We look for the thickness of a film with (100) faces that brings the mean nearest-neighbour distance of ZnGeN2 (Pna2_1) to 1.8857 Å, to within 0.0030 Å, with MACE-MPA-0 calculations run in MACE. Runs can be done only at 5.5, 8.3, 11 and 13.8 Å.

Starting point: 8.3 Å, giving 1.8698 Å. The value is too low, and with only one run the direction is open, so a second run is made at 5.5 Å. Result: 1.8388 Å.

Since the step went the wrong way, 11 Å on the other side is next. It gives 1.8852 Å. The result is close enough to 1.8857 Å, and the search ends here.